**Finding the share of Sb replaced by As at which GaInSb2 (R3m) reaches a given lattice parameter a**

The problem is to find the share of Sb replaced by As at which the lattice parameter a of GaInSb2 (R3m) reaches 7.2301 Å, within 0.0200 Å. Calculations with PBEsol in the unnamed plane-wave code are used to answer it. Calculations are available only at the following settings: 0, 16.7, 66.7, 83.3 and 100 %.

The calculation at 0 %, our starting point, gives 7.7320 Å. The first run was made at the extreme setting, and the value obtained is too high. Only settings on one side remain, so 16.7 % is taken next. It gives 7.6400 Å. A straight line through the last two runs reaches the target at about 91 %. The nearest available setting is 83.3 %, which gives 7.2788 Å. From a linear estimate based on the last two runs, the target should be reached at about 92 %. The run at 100 %, the nearest possible setting, gives 7.1920 Å. The search ends without a suitable setting. The results for 83.3 % and 100 %, which are adjacent settings, lie on either side of 7.2301 Å, yet neither is within the tolerance. Of the two, 100 % comes closest, giving 7.1920 Å. Interpolating linearly between them, one would reach the target at about 93 %.

The table that follows records each of the preceding runs, listed in the order in which they were carried out.

| share replaced (%) | a (Å) |
|---|---|
| 0 | 7.7320 |
| 16.7 | 7.6400 |
| 83.3 | 7.2788 |
| 100 | 7.1920 |